Calculations with HSE06@PBE (GPAW) are used to find the pressure that brings the band gap of KBr (rock salt) to 6.00 eV, within 0.04 eV. Geometries were taken from a preceding PBEsol relaxation. Calculations are available only at the following settings: 0, 1.5, 3 and 6 GPa.

Starting at 0 GPa, the calculation returns 5.59 eV. An extreme setting was tried first. Its result was too low, which leaves only the settings on one side of it. Of these, 3 GPa is run next and gives 6.01 eV.

As this is within tolerance of the target value, no further runs are needed. The interpolated setting for exactly 6.00 eV is about 2.93 GPa.